For SiSn (I-4m2), the pressure giving a lattice parameter c of 2.9183 Å, with a tolerance of 0.0040 Å, was searched for. The calculations were carried out at the PBEsol level using GPAW 26.7.0. No runs can be carried out except at 0, 2, 4 and 6 GPa.

The first run, at 0 GPa, gave 3.0016 Å. A value that is too high has been obtained up to this point. Since pressure usually shortens the lattice parameters, the setting 2 GPa is selected next, and the result is 2.9701 Å. A linear estimate from the two most recent runs gives about 5.3 GPa. Since 6 GPa is the nearest available setting, it was used. The result was 2.9188 Å. The target is reached at 6 GPa, with 2.9188 Å. The search was thus completed after three runs.